### Selecting one of the films that contain aluminium by its work function

I looked for a crystal among 14 films that contain aluminium with a work function of 4.787 eV, within 0.040 eV, calculating the work function for one candidate at a time with PBE in VASP.

The table below gives the mean nearest-neighbour distance of every candidate, taken from earlier calculations.

| candidate | crystal structure | film | mean nearest-neighbour distance (Å) |
|---|---|---|---|
| Al3Rh(110) | P4/mmm | 8.1 Å | 2.624 |
| Al2Pt(110) | antifluorite | 16.8 Å | 2.548 |
| Al2CoRh(110) | P4/mmm | 6.2 Å | 2.487 |
| Zn2Al5(100) | C2/m | 9.4 Å | 2.738 |
| Al3PtIr(11-20) | P3m1 | 4.2 Å | 2.496 |
| CaAl2InAs(11-20) | P3m1 | 8.8 Å | 2.731 |
| AlInPt(110) | half-Heusler | 4.4 Å | 2.534 |
| TiAlAgRu(110) | F-43m | 6.6 Å | 2.628 |
| AlRh(110) | – | 8 Å, Al at the surface | 2.556 |
| Al4CuIr(100) | I422 | 12.1 Å | 2.509 |
| Al2CuAg(010) | Cm | 7.4 Å | 2.574 |
| Al2Ag3Sn(11-20) | – | 9 Å, Sn at the surface | 2.757 |
| AlFe(110) | – | 8 Å, Al at the surface | 2.507 |
| EuAl2Si2(11-20) | P-3m1 | 4.2 Å | 2.588 |

In earlier results for films that contain aluminium, the ones whose mean nearest-neighbour distance is larger mostly have a work function that is smaller. This trend, which I apply only within films that contain aluminium, guided the choice. The work function of Al2Ag3Sn(11-20), the first candidate, is 4.006 eV. The value is below the target. Moving to a smaller mean nearest-neighbour distance, I calculated Al2CuAg(010), whose mean nearest-neighbour distance is 2.574 Å, and found 4.155 eV. Because this is too low, I picked Al2CoRh(110) next, with a smaller mean nearest-neighbour distance (2.487 Å). The calculation yields 4.778 eV. That is within the tolerance of the target, and I stopped the search at this crystal.